Among 10 crystals that contain zirconium, I looked for one with a basal-plane phonon-limited resistivity at 300 K of 17.6 μΩ cm, within 0.8 μΩ cm, calculating the basal-plane phonon-limited resistivity at 300 K with r2SCAN in the unnamed code for one candidate at a time. As a starting point, here are the Fermi velocities of the candidates from earlier calculations.

| candidate | mean Fermi velocity (×10⁵ m/s) |
|---|---|
| Zr2PC (P-3m1) | 3.28 |
| ZrAlC2 (R-3m) | 4.52 |
| ZrVB2 (P4/mmm) | 6.61 |
| ZrTaCN (R3m) | 7.60 |
| ZrWC2 (P-6m2) | 3.06 |
| ZrCu (P4/nmm) | 5.03 |
| ZrHfC (R3m) | 3.85 |
| ZrHfN2 (P-6m2) | 4.81 |
| ZrTaC2 (P4/mmm) | 8.00 |
| ZrNbCN (R3m) | 6.71 |

For crystals that contain zirconium, earlier results indicate that the basal-plane phonon-limited resistivity at 300 K is mostly lower where the Fermi velocity is higher. The choice of candidates followed this. The search began with ZrNbCN, which gave 28.3 μΩ cm. Since this exceeds the target, I turned to a crystal with a higher Fermi velocity, namely ZrTaCN (7.60 ×10⁵ m/s), and obtained 17.5 μΩ cm. This is the crystal sought. The search took two runs in total.